Which of 10 crystals of space group P3m1 has a Fermi velocity of 2.94 ×10⁵ m/s, within 0.30 ×10⁵ m/s? The Fermi velocity is calculated with revPBE in GPAW 26.7.0, one candidate at a time. PBE was used beforehand to relax the crystal structures. For every candidate, the mean atomic mass is known in advance:

| candidate | mean atomic mass (u) |
|---|---|
| Co2AgRh | 82.16 |
| InPdSn | 113.32 |
| Co2AgRu | 81.70 |
| GeSnPb2 | 151.44 |
| InAuSn | 143.50 |
| InCuSn | 99.03 |
| Mo2GeSn | 95.81 |
| ScInBiN | 95.69 |
| GaAuSe2 | 106.16 |
| InAgSn | 113.80 |

Earlier results for crystals of space group P3m1 show that those with a higher mean atomic mass mostly have a higher Fermi velocity, and this guides the choice. Starting with InCuSn, the Fermi velocity comes out as 10.61 ×10⁵ m/s. Since the result is too high, Co2AgRu is chosen for its lower mean atomic mass (81.70 u). It gives 3.07 ×10⁵ m/s. The target of 2.94 ×10⁵ m/s is met by Co2AgRu, with 3.07 ×10⁵ m/s, after two runs.